**Screening crystals that contain titanium for a given density**

Using PBEsol in VASP 6.6.1, we calculate the density of 9 crystals that contain titanium one by one until a value of 7.5 g/cm³, within 0.1 g/cm³, is found.

The candidates and their known mean atomic mass are as follows.

```
candidate,structure,mean atomic mass (u)
TiWSi2O8,Pmm2,34.66
HfTi2CN2,I4mm,52.37
TiNbSe4,Pmn2_1,76.11
TiPtSi,half-Heusler,90.34
TiAlCoCu,P4mm,49.33
Ti3Ga4Mo3,Amm2,71.03
TiTaMoSi6,P2,54.81
TiPt3Si4,Pm,93.18
TiGaP,P-62m,49.52
```

Among crystals that contain titanium, a higher mean atomic mass mostly goes with a higher density, according to earlier results. The search uses this trend.

1. For TiPtSi, the first candidate, the density comes out as 9.0 g/cm³.
2. Being above the target, the result calls for a lower mean atomic mass. The next candidate, Ti3Ga4Mo3 at 71.03 u, gives 7.8 g/cm³.
3. The value is too high. We therefore turn to TiTaMoSi6, whose mean atomic mass is lower at 54.81 u, and obtain 6.6 g/cm³.

The results indicate that the wanted crystal should have a mean atomic mass between 54.81 u and 71.03 u, in line with the rule used to select candidates. None of the candidates not yet computed lies in this range. The closest value obtained was 7.8 g/cm³, for Ti3Ga4Mo3, with 7.5 g/cm³ as the target. The search comprised three runs in total.